Here we want to know what strain along [001] under uniaxial stress brings the volume per atom of TaNb3C4 (Pmmm) to 11.284 Å³, within a tolerance of 0.010 Å³. Each step is a calculation with r2SCAN using GPAW 26.7.0. Keep in mind that runs can only be done at the following settings: -1.5, 0, +1.5 and +3 %.

To begin, a run at 0 % yields 11.196 Å³. So far the value is too low. Since stretching a crystal usually gives it more volume, the next setting should lie on the side this points to, so we try +3 %. It gives 11.362 Å³. Next, we draw a straight line through the last two points. It meets the target near +1.6 %, so we run at +1.5 %, the closest setting, and get 11.279 Å³. Here the result matches the target of 11.284 Å³ within the tolerance, and the search ends.